### Finding the biaxial strain in the (0001) plane that gives Sc2AlBiO6 (R3) a target in-plane stress

Calculations with PBEsol in GPAW are used to find out at which biaxial strain in the (0001) plane the in-plane stress of Sc2AlBiO6 (R3) equals −3.239 GPa, to within 0.700 GPa. No run can be made at settings other than -2, -1, +1 and +2 %.

The first run, at +2 %, gives 7.048 GPa. Because more stretching needs more tensile stress, and the value so far is too high, the workflow moves to −1 %. This run gives −3.665 GPa. This value matches −3.239 GPa within the tolerance, which ends the search. From an interpolation between the calculated runs, the value of exactly −3.239 GPa corresponds to about −0.88 %.